Tuning the mean nearest-neighbour distance of ZnGa2Ni (P-3m1) through the pressure

The aim of this part of the work was to locate the pressure for which the mean nearest-neighbour distance of ZnGa2Ni (P-3m1) equals 2.379 Å within a tolerance of 0.002 Å. The calculations were carried out with PBEsol in the unnamed plane-wave code. Since runs are possible only at 0, 2, 4 and 6 GPa, the answer is restricted to these values.

The first calculation, at 2 GPa, gives 2.400 Å.

It is known that pressure usually brings the atoms closer together. As the current result was too high, this pointed to 6 GPa as the next setting, and the run there gave 2.380 Å. The result is thus within the tolerance, and the search concluded after two runs in total.